Target: a work function of 3.08 eV for BaSi2 (CdI2 type), within 0.02 eV. To get there, the thickness of a film with (11-20) faces is changed and each run is calculated in VASP with r2SCAN. Relaxation of the structures was done separately, with PBE, before the runs listed here. The available settings are 6.1, 8.2, 10.2 and 12.2 Å, and no others can be run.

First run at 10.2 Å: 3.03 eV.

Since the value is too low and the trend is unknown, a test run follows at 8.2 Å: 3.08 eV.

This meets the target of 3.08 eV. Search ends.